At which biaxial strain in the (100) plane does the effective electron mass of Mg4Pb4SeS7 (Cm) reach 0.55 mₑ, within 0.01 mₑ? I answer this with WC calculations in SIESTA. Before these calculations, the structures were relaxed with PBEsol. The available settings are -1, -0.5, 0, +0.5 and +1 %, and I have no runs between them.

At +0.5 %, the first result is 0.58 mₑ. That is too high, and from one run I cannot tell which way to go, so I make a second run at +1 %. It gives 0.55 mₑ. With this, the search is done. The result is within the tolerance, and it took two runs.